The biaxial strain in the (001) plane is sought at which the minimum direct gap of BaCu2O2 (I4_1/amd) comes to 1.27 eV, within 0.01 eV. The minimum direct gap is calculated with optB86b-vdW in VASP 6.6.1. The geometries used here come from a relaxation with r2SCAN. The admissible settings are 0, +1, +2 and +3 %, and no others.

At +3 %, the first run gives 1.20 eV. Since the first run already sat at an end of the range and came out too low, every remaining candidate lies on one side of it. Next: +2 %. Result: 1.27 eV. This is within the tolerance, and the search ends.